### Finding the share of Rb replaced by Cs that sets the transverse speed of sound of RbI (rock salt)

Which share of Rb replaced by Cs brings the transverse speed of sound of RbI (rock salt) to 1.084 km/s? We accept results within 0.006 km/s. Each run is done with Quantum ESPRESSO at the PBEsol level. The list of possible settings is fixed: 0, 25, 50, 75 and 100 %. Runs at other settings are not possible.

Starting point: 50 %. This gives 1.130 km/s. Too high so far. We do not yet know which way to move, so we test 100 %. This gives 1.071 km/s. The runs at 50 % and 100 % lie on either side of the target. A run at 75 %, between them, gives 1.099 km/s. No setting reaches the target of 1.084 km/s. The results for 75 % and 100 % lie on either side of it. Neither is within the tolerance. The closest is 100 %, with 1.071 km/s. A straight line between the two results reaches the target at about 88 %.